Sought is the crystal among 12 crystals that contain calcium with a bulk modulus of 175 GPa, within 6 GPa. The bulk modulus is calculated one candidate at a time with PBE in the unnamed code. Values of formation energy already calculated for the candidates are collected in the following table.

| candidate | formation energy (eV/atom) |
|---|---|
| Ca4BiSbO (I4mm) | -1.574 |
| Ca2PbO4 (Pbam) | -2.131 |
| Ca2Mg4As3N (Cm) | -0.799 |
| Ca2Be4AsP3 (Cm) | -0.716 |
| CaLaAl2O6 (Fm-3m) | -2.936 |
| CaLaFe2O6 (Fm-3m) | -2.191 |
| Ca4NbAsS8 (C2/m) | -1.277 |
| Cs4RbCa2As3 (I4/mmm) | -0.530 |
| Ca3Mg3N4 (P2/m) | -0.661 |
| SrCa5 (C2/m) | 0.010 |
| Ca2CdHgS4 (P3m1) | -1.136 |
| CaTiTeO2 (P3m1) | -2.255 |

In choosing among the candidates, use is made of the observation that, for crystals that contain calcium, a higher formation energy mostly goes with a lower bulk modulus.

First, CaTiTeO2 is calculated. Its bulk modulus is 84 GPa.

The result is too low. CaLaAl2O6, whose formation energy is lower at -2.936 eV/atom, follows and gives 175 GPa.

This matches 175 GPa within the tolerance, so the search is concluded with this crystal.